**Tuning the film height of InBiSe3 (single layer) through the biaxial strain in its plane**

We ask at which biaxial strain in its plane the film height of InBiSe3 (single layer) reaches 6.664 Å within 0.010 Å, and answer this with PBE calculations in the unnamed plane-wave code. We compute this quantity only at -1.6, -0.8, 0, +0.8 and +1.6 %.

The search begins at 0 %, which yields 6.715 Å. The value exceeds the target. Since one run does not reveal the direction, we calculate a second point at -0.8 % and obtain 6.771 Å.

A straight line through the last two runs reaches the target at about +0.73 %. The nearest available setting, +0.8 %, gives 6.659 Å. This result lies within the tolerance, and the search ends.